# Matching a wanted net spin moment per atom across films that contain aluminium

Sought among 14 films that contain aluminium: a net spin moment per atom of 0.231 μB, within 0.040 μB. Candidates are calculated one at a time with r2SCAN in VASP 6.6.1. Before these calculations, all structures were relaxed with PBE.

Earlier calculations give the density of states near the Fermi level of each candidate:

| candidate | crystal structure | film | DOS within 0.2 eV of the Fermi level (states/eV per atom) |
|---|---|---|---|
| Al2CoRh(110) | P4/mmm | 8.3 Å | 0.329 |
| Al2Fe3Ru3(110) | – | 8 Å, Ru at the surface | 0.803 |
| Mn3Cr2Al5Ge5(100) | – | 10 Å, Cr at the surface | 0.520 |
| Al2CoPt(110) | P4/mmm | 6.4 Å | 0.388 |
| AlCoAg(11-20) | P3m1 | 4.2 Å | 0.604 |
| Al3Co5Cu5Sn2(100) | – | 7 Å, Sn at the surface | 0.593 |
| Mn3Al5Fe2Ge5(100) | – | 10 Å, Fe at the surface | 0.415 |
| AlFe(110) | CsCl type | 6.1 Å | 0.799 |
| AlFe2W(110) | Heusler | 6.2 Å | 0.956 |
| AlCoCu(110) | half-Heusler | 5.9 Å | 0.521 |
| AlFe3(110) | – | 8 Å, Fe at the surface | 0.777 |
| AlCo3Ni2Ir2(100) | – | 10 Å, Al at the surface | 0.925 |
| VAl3(100) | I4/mmm | 5.7 Å | 0.545 |
| Li3Al2Fe3(110) | – | 8 Å, Li at the surface | 0.449 |

In earlier results for films that contain aluminium, densities of states near the Fermi level and net spin moments per atom mostly rise together: a higher density of states near the Fermi level usually means a larger net spin moment per atom. This guides the choice.

1. Starting with Mn3Al5Fe2Ge5(100): net spin moment per atom 0.803 μB.
2. The result is too high, which points to a lower density of states near the Fermi level. The next candidate is therefore Al2CoRh(110), with a density of states near the Fermi level of 0.329 states/eV per atom, and it gives 0.143 μB.
3. By a straight line through the last two results, the target lies near a density of states near the Fermi level of 0.340 states/eV per atom. Al2CoPt(110), at 0.388 states/eV per atom, comes nearest and gives 0.215 μB.

Close enough to 0.231 μB, so this is the crystal sought.